### The defect formation energy of silicon vacancies and a search for a chosen value

My aim was to find a crystal among 11 silicon vacancies with a defect formation energy of 0.903 eV, allowing a deviation of 0.200 eV. Each candidate was calculated separately with PBEsol in VASP 6.6.1.

The table below lists the outward shift of the neighbours of each candidate, taken from earlier calculations.

```
candidate	crystal structure	defect	mean outward shift of neighbours (Å)
PdPtSi	I-4m2	Si vacancy, cell of 23 atoms	-0.035
HfTiNb2Si4	R3m	Si vacancy (next to 3 Hf and 3 Ti), cell of 31 atoms	0.009
TiSi2C3	P3m1	Si vacancy (site 2 of 4), cell of 47 atoms	0.417
Si5C	P3m1	Si vacancy (site 2 of 5), cell of 23 atoms	-0.425
TiIrSi2	Pmc2_1	Si vacancy (next to 4 Ir, 2 Si and 3 Ti), cell of 31 atoms	-0.067
Si3Ge2C5	R3m	Si vacancy (site 1 of 3), cell of 39 atoms	0.177
Sc5Si3	P6_3/mcm	Si vacancy, cell of 31 atoms	0.023
TiSiC2	P6_3mc	Si vacancy, cell of 31 atoms	0.621
MgCuSi	P-62m	Si vacancy (next to 6 Cu and 3 Mg), cell of 26 atoms	-0.090
Si10GeSn	Cm	Si vacancy (site 2 of 10), cell of 35 atoms	-0.412
SiSn	Imm2	Si vacancy (site 3 of 3), cell of 29 atoms	-0.452
```

Earlier results for silicon vacancies show that those with a larger outward shift of the neighbours mostly have a higher defect formation energy. I used this to guide my choice.

My first calculation was for the Si vacancy in TiSiC2, with a result of 5.111 eV.

To bring the result down, I went to the Si vacancy in Sc5Si3, which has a smaller outward shift of the neighbours (0.023 Å). Its result was 1.001 eV.

This crystal matches the target of 0.903 eV within the tolerance, which ended my search.